**Selecting among crystals of space group I-4m2 that contain tin by minimum optical phonon frequency**

Which of 10 crystals of space group I-4m2 that contain tin has a minimum optical phonon frequency of 58 cm⁻¹, within 4 cm⁻¹? The minimum optical phonon frequency is calculated with PBE in the unnamed plane-wave code, one candidate at a time.

Before the search, the volume per atom of each candidate is known from previous calculations, as listed below.

| candidate | volume per atom (Å³) |
|---|---|
| Si4SnC5 | 11.5 |
| HfSi2SnO8 | 11.1 |
| SnPb | 31.0 |
| Ce2SiSnO8 | 14.3 |
| GaSn | 24.0 |
| Si2Ge3Sn | 24.4 |
| Si9Sn | 21.8 |
| GeSn3C2 | 20.3 |
| Si4Ge5Sn | 23.4 |
| GeSn2 | 32.3 |

Earlier results for crystals of space group I-4m2 that contain tin show that those with a larger volume per atom mostly have a lower minimum optical phonon frequency. This guides the choice of the next candidate.

The calculation for Ce2SiSnO8, the first candidate, gives 82 cm⁻¹. Above the target: the next choice is GeSn3C2, with a larger volume per atom of 20.3 Å³, giving 61 cm⁻¹. Its value matches the target of 58 cm⁻¹ within the tolerance, so this is the crystal we were looking for.